This entry searches 14 crystals of four elements for one with a Sommerfeld coefficient of 2.26 mJ/(K²·mol of atoms), within 0.09 mJ/(K²·mol of atoms). Candidates are calculated one by one with PBEsol+DMFT in w2dynamics. Geometries were not relaxed here. They were taken from a relaxation with r2SCAN. The DMFT results are for the paramagnetic state at 600 K.

Quasiparticle mass enhancement for each candidate, from earlier calculations:

<table>
<tr><th>candidate</th><th>structure</th><th>mass enhancement</th></tr>
<tr><td>Ni4AgSn2Sb</td><td>I4/mmm</td><td>1.24</td></tr>
<tr><td>HfTaNbRu3</td><td>P4mm</td><td>1.15</td></tr>
<tr><td>SrPdS2O</td><td>Cmcm</td><td>1.14</td></tr>
<tr><td>CaFeAsF</td><td>P4/nmm</td><td>1.79</td></tr>
<tr><td>ZrHf4Ti3O4</td><td>Cm</td><td>1.12</td></tr>
<tr><td>Ti2MoSi4Ge2</td><td>C222</td><td>1.09</td></tr>
<tr><td>WMoSi2Ge2</td><td>Amm2</td><td>1.03</td></tr>
<tr><td>Ba2WMoO6</td><td>Fm-3m</td><td>3.51</td></tr>
<tr><td>WMoSi2C4</td><td>P3m1</td><td>1.08</td></tr>
<tr><td>Ti2VSiC4</td><td>P3m1</td><td>1.17</td></tr>
<tr><td>NiPd2IrSi4</td><td>Pm</td><td>1.05</td></tr>
<tr><td>WMoSi2Ge2</td><td>Cmmm</td><td>1.03</td></tr>
<tr><td>Ba3CaRu2S9</td><td>P-3m1</td><td>1.07</td></tr>
<tr><td>NaLuRhSb</td><td>P-43m</td><td>1.05</td></tr>
</table>

Trend for crystals of four elements: larger quasiparticle mass enhancement, mostly larger Sommerfeld coefficient. Used to guide the search.

The search starts with Ba3CaRu2S9. The result is 2.05 mJ/(K²·mol of atoms). The result is below the target. Ti2VSiC4 has a larger quasiparticle mass enhancement (1.17) and is tried next. It gives 1.50 mJ/(K²·mol of atoms). The rule of thumb fails for Ti2VSiC4. Its result lies further from the target. Other things than the quasiparticle mass enhancement matter too. Search continues. Since the value is too low, the next choice is CaFeAsF, with a larger quasiparticle mass enhancement of 1.79. The result is 2.31 mJ/(K²·mol of atoms). This crystal meets the target. Done.